The aim is to find the strain along [111] under uniaxial stress that brings the volume per atom of TaAg3 (Cu3Au type) to 18.12 Å³, within 0.02 Å³. This is done by a sequence of calculations with PET-OMat-S in UPET 0.3.1. The settings open to calculation are restricted to -3, -1.5, 0, +1.5 and +3 %.

At 0 %, the first run yields 18.19 Å³. Because the current result is too high and stretching a crystal usually gives it more volume, the search proceeds to -3 %. The value found there is 18.08 Å³. From a straight line through the two most recent results, the target is expected at about -1.9 %. At -1.5 %, the closest setting available, 18.13 Å³ is obtained. The deviation from the target of 18.12 Å³ is within the tolerance, so the search stops here, after three runs in all.